Biaxial strain in the (0001) plane required for a specified volume per atom in Li2NbBiO6 (R3)

At which biaxial strain in the (0001) plane does the volume per atom of Li2NbBiO6 (R3) come to 12.42 Å³, within 0.05 Å³? Calculations with PBEsol in VASP answer this. The accessible settings are limited to 0, +1.5, +3 and +4.5 %.

Starting at +1.5 %, the calculation gives 12.08 Å³.

Stretching a crystal usually gives it more volume. With the value too low, this points to +3 % as the next setting. Result: 12.39 Å³.

The result meets the target of 12.42 Å³ within tolerance. The search ends after two runs.